Which of 9 crystals of space group R-3c that contain oxygen has a shear modulus of 68.7 GPa, within 4.0 GPa? We calculate the shear modulus one candidate at a time with PET-MAD-S 1.6 in UPET 0.3.1.

Earlier calculations give the volume per atom for every candidate, as the following table shows.

```
candidate  volume per atom (Å³)
MgGeO3                     10.9
SeO3                        9.4
TaAgO3                     12.0
Al2O3                       8.5
Ga2O3                       9.7
In2O3                      12.7
TeO3                       11.6
SO3                         7.6
MgSiO3                     10.5
```

Among crystals of space group R-3c that contain oxygen, a larger volume per atom mostly goes with a lower shear modulus, according to earlier results. This guides which candidate we try.

First comes Al2O3, with a result of 157.2 GPa. We need a lower result, so we take TeO3, with a larger volume per atom of 11.6 Å³. The calculation gives 108.9 GPa. The result is too high. Next comes In2O3, whose volume per atom is larger at 12.7 Å³, and it yields 69.7 GPa. We reach the target with In2O3 at 69.7 GPa, after three runs in all.